Using PET-OMAD-S in UPET 0.3.1, I searched for the strain along [001] under uniaxial stress at which In2AsP (P-4m2) has a transverse strain of 0.35 %, within 0.07 %. Only the settings -2, -1, +1 and +2 % are open to calculation here.

The first run, at +1 %, gives −0.37 %. The current value is too low. From physics, a crystal that is stretched in one direction usually shrinks across it. The next setting is therefore −2 %, and there the value is 0.72 %. A straight line through the two latest runs points to about −1.0 %. The nearest available setting is −1 %, where I obtained 0.34 %. The result meets the target of 0.35 % within the tolerance, so the search ends after three runs.